## Ba2SiO4 (Pnma): pressure required for a given band gap

Task: find the pressure that brings the band gap of Ba2SiO4 (Pnma) to 4.94 eV (tolerance 0.01 eV). Method: PBEsol, program: Quantum ESPRESSO. The calculations are restricted to the settings 0, 2, 4 and 8 GPa.

The search begins at 2 GPa, where the value is 4.90 eV. Since the value is below the target and one run gives no direction, the next run is at 0 GPa. The result is 4.85 eV. A straight line through the last two runs reaches the target at about 3.6 GPa. The nearest available setting is 4 GPa, which gives 4.94 eV. The deviation from the target 4.94 eV is within the tolerance. The search ends here.